At which biaxial strain in the (0001) plane does the maximum zone-centre phonon frequency without LO shift of ZnCdO2 (P3m1) reach 491.27 cm⁻¹, within 1.00 cm⁻¹? Calculations with PBE in VASP 6.6.1 answer this. Keep in mind that the crystal can be computed at -1, 0, +1 and +2 % only.

Starting at 0 %, we obtain 507.98 cm⁻¹.
Since the result is too high and one point alone does not give a direction, a second run follows at -1 %. The result is 516.71 cm⁻¹.
A linear estimate based on the last two runs gives about +1.9 %. Running at the nearest setting, +2 %, yields 491.32 cm⁻¹.
This is within the tolerance of the target, so the search ends here.

The runs described so far are summarised in the following table, in the order they were made.

| strain (%) | max. phonon at Γ, no LO shift (cm⁻¹) |
|---|---|
| 0 | 507.98 |
| -1 | 516.71 |
| 2 | 491.32 |